We search for the biaxial strain in the (001) plane that brings the in-plane stress of Sc2AlInN4 (Pmmm) to −3.587 GPa, with a tolerance of 0.700 GPa. Each run uses PBEsol in VASP. The calculations can be set up for the following settings and no others: -1.5, -0.75, +0.75 and +1.5 %.

The first run, at −1.5 %, gives −7.160 GPa. It is known that more stretching needs more tensile stress. The value so far is too low, so the next run uses −0.75 %, with a result of −3.438 GPa. The deviation from the target of −3.587 GPa is within the tolerance, so no further runs are needed. For exactly −3.587 GPa, interpolation between the runs gives a setting of about −0.780 %.